Finding the biaxial strain in the (010) plane that gives CoNi2Pd (Pmm2) the wanted mean nearest-neighbour distance

This search looks for the biaxial strain in the (010) plane at which the mean nearest-neighbour distance of CoNi2Pd (Pmm2) equals 2.510 Å, with a tolerance of 0.005 Å. The calculations are done with EAM in LAMMPS 22 Jul 2025. Runs can be performed at -2.4, -1.2, 0, +1.2 and +2.4 % and at no other settings.

The search begins at 0 %, which gives 2.540 Å. So far the result is too high. It is known that stretching a crystal usually moves its atoms apart. The search therefore moves to −1.2 %, which gives 2.520 Å. The last step went the right way but not far enough. The next run, at −2.4 %, gives 2.493 Å. No available setting reaches the target of 2.510 Å within the tolerance. It lies between the results for the neighbouring settings −2.4 % and −1.2 %. The closer of these is −1.2 %, which gives 2.520 Å. By linear interpolation, the target would be reached at about −1.6 %.